Among 10 crystals of three elements, we look for one with a mean nearest-neighbour distance of 2.53 Å ± 0.03 Å. Candidates are calculated one by one with RPBE in SIESTA.

The following table gives the mean atomic mass, already known, for each candidate.

```
candidate         structure  mean atomic mass (u)
LaIrSi3                I4mm                  83.1
GeSn3C2               I-4m2                  75.5
SiCO4                    Cc                  17.3
CdAs2O6               P-31m                  39.8
KSbO2                  R-3m                  48.2
TiNiSi                P-62m                  44.9
TaNbP2                 Imm2                  84.0
RbCdF3     cubic perovskite                  51.0
YTiSi                P4/nmm                  55.0
TiAl2W               I4/mmm                  71.4
```

The choice follows a trend from earlier results for crystals of three elements: where the mean atomic mass is higher, the mean nearest-neighbour distance is mostly larger as well. We begin with LaIrSi3. Its mean nearest-neighbour distance comes out as 2.57 Å. The value is too high. Moving to a lower mean atomic mass, we take TiAl2W, whose mean atomic mass is 71.4 u, and obtain 2.78 Å. Contrary to what its mean atomic mass suggests, the value for TiAl2W moved away from the target. Factors other than the mean atomic mass matter, and the search goes on. Since the value exceeds the target, we pick YTiSi, with a lower mean atomic mass of 55.0 u. Its result is 2.81 Å. The result for YTiSi moved away from the target, against the rule of thumb, so the mean atomic mass is not all that counts. The search continues. Since the value exceeds the target, we pick TiNiSi, with a lower mean atomic mass of 44.9 u. Its result is 2.45 Å. Drawing a straight line through the last two points gives a mean atomic mass of about 47.1 u for the target. KSbO2, with 48.2 u, is the nearest remaining candidate and gives 2.54 Å. With this result, the crystal fits the target of 2.53 Å, and no further candidates are needed. The search took five runs.